## Choosing from films with (110) faces on the basis of ionisation energy

Which of 12 films with (110) faces has an ionisation energy of 4.8 eV, within 0.2 eV? The ionisation energy is calculated for one candidate at a time with PBEsol in Quantum ESPRESSO 7.5. The following table gives, for each candidate, the band gap as found in earlier calculations.

```
candidate      crystal structure                     film  band gap (eV)
ZrO2(110)               I4_1/amd                    8.5 Å           3.61
MgO(110)               rock salt                   11.9 Å           2.16
InAs(110)            zinc blende                   17.2 Å           0.39
CsKF2(110)                P4/mmm                    8.6 Å           4.47
HfO2(110)                      –   11 Å, O at the surface           3.82
PtSnS4(110)                 Imma                    5.1 Å           0.33
Al5Ga2N7(110)                  –  11 Å, Ga at the surface           2.44
BaS(110)                       –  11 Å, Ba at the surface           1.59
RbH(110)               rock salt                   12.6 Å           2.32
SiO2(110)                 C222_1                    4.4 Å           5.51
ScTaO4(110)               I4_1md                    7.1 Å           3.42
InAlN2(110)               P4/mmm                    4.4 Å           0.22
```

The choice is guided by earlier results for films with (110) faces, in which a larger band gap is mostly accompanied by a higher ionisation energy.

The search begins with BaS(110), which gives 3.8 eV. With the result below the target, Al5Ga2N7(110) follows, having a band gap of 2.44 eV, which is larger. Its result is 6.0 eV. A straight line through the last two results puts the target at a band gap of about 1.98 eV. Of the candidates left, MgO(110) comes nearest (2.16 eV), and it gives 4.7 eV. That result is within the tolerance, and this crystal is therefore the one sought.